### A screen of crystals that contain magnesium for a desired band gap

This section seeks, among 12 crystals that contain magnesium, a crystal whose band gap equals 2.3 eV to within 0.1 eV, with each candidate calculated in turn using PBE as implemented in CP2K. The geometries were not relaxed anew here, but taken from an earlier relaxation with PBEsol. The search can draw on the mean atomic mass, known for every candidate and set out in the table below.

```
candidate	structure	mean atomic mass (u)
Mg2CdCu3Sb4	P-42m	83.87
Mg3Zn3Se2S4	R3	46.27
Mg2Ti3O8	P6_3mc	24.63
MgAuPt4	P-6	166.93
Mg3CdAg4	Im-3m	77.10
Mg3CdO4	Pm	31.17
MgGeN2	P3m1	31.24
Mg2ZnO3	I4/mmm	27.00
Mg2SiSnN4	Pc	31.43
Mg3Cd2O5	Immm	37.77
MgSc4ZnO8	F-43m	28.39
Mg2Zn2SeS3	P3m1	44.32
```

Among crystals that contain magnesium, a higher mean atomic mass has mostly gone together with a smaller band gap in earlier results, which provides a guide for the search.

For the first candidate, Mg2CdCu3Sb4, the result is 0.0 eV. The result is too low, so a candidate with a lower mean atomic mass is needed, and Mg2Ti3O8, at 24.63 u, gives 2.8 eV. A straight line through the last two results puts the target at a mean atomic mass of about 35.21 u. Among the remaining candidates, Mg3Cd2O5 comes nearest, with 37.77 u, and it gives 1.4 eV. Drawing a straight line through the two most recent results places the target near a mean atomic mass of 29.32 u, so MgSc4ZnO8, the closest of those left at 28.39 u, is calculated next and yields 3.6 eV. A linear estimate based on the last two results suggests a mean atomic mass of about 33.93 u. Of the remaining crystals, Mg2SiSnN4 (31.43 u) lies nearest to this, and its result is 2.2 eV. With this result, the crystal in question is identified as the one that was sought, after five runs in total.